There are 11 crystals of space group P-6m2 to choose from. The target is a mean nearest-neighbour distance of 2.3483 Å, with a tolerance of 0.0200 Å. The candidates are calculated one after another with SevenNet-0 in SevenNet. The following table gives the mean atomic mass of each candidate, which is already known.

\begin{tabular}{lr}
\hline
candidate & mean atomic mass (u) \\
\hline
Co4SnP & 64.2 \\
In4SeSO4 & 63.4 \\
KSrCO3F & 29.4 \\
KSrGeO3F & 38.0 \\
Na3BrCl2 & 36.6 \\
AlGaIn2S6 & 51.9 \\
KSrSiO3F & 31.7 \\
VCr2N3 & 32.8 \\
Ta3Nb2N5 & 79.9 \\
Fe2TeSe & 79.6 \\
AlNi4Si & 48.3 \\
\hline
\end{tabular}

Earlier results for crystals of space group P-6m2 show a trend. Those with a higher mean atomic mass mostly have a larger mean nearest-neighbour distance. We use this to guide the choice.

The first candidate is KSrCO3F. Its mean nearest-neighbour distance comes out as 1.8466 Å.

This is too low. The next choice is In4SeSO4, which has a higher mean atomic mass of 63.4 u. Its result is 2.3513 Å.

The result lies within the tolerance. This crystal is the answer, found after two runs.